Screening crystals of space group R3m for a target maximum zone-centre phonon frequency without LO shift

Among 14 crystals of space group R3m, we look for a maximum zone-centre phonon frequency without LO shift of 144.35 cm⁻¹. Anything within 30.00 cm⁻¹ will do. The maximum zone-centre phonon frequency without LO shift comes from PBEsol calculations in VASP 6.6.1, done for one candidate after another.

Below is the known mean atomic mass of each candidate.

```
candidate,mean atomic mass (u)
NaAgBrF,57.4
BaSrPI,95.7
ZnBeS2,34.6
Ga4SbAs2P,72.7
Ga5SbAs3P,72.6
TiSi3C4,22.5
ZnCuO2,40.2
Au2IBr,150.2
YAlAsP,55.4
BePbSeS,81.8
AlB4As4N,38.4
HgCdTe2,142.1
MgHg3Se2S2,106.0
Al4GaSb2P3,51.4
```

For crystals of space group R3m, past results show a trend. When the mean atomic mass is higher, the maximum zone-centre phonon frequency without LO shift is mostly lower. We let this guide the search. The first candidate is TiSi3C4. Its maximum zone-centre phonon frequency without LO shift comes out at 853.25 cm⁻¹. Above the target, so the next candidate should have a higher mean atomic mass. HgCdTe2, at 142.1 u, gives 143.57 cm⁻¹. This crystal is the one we were looking for.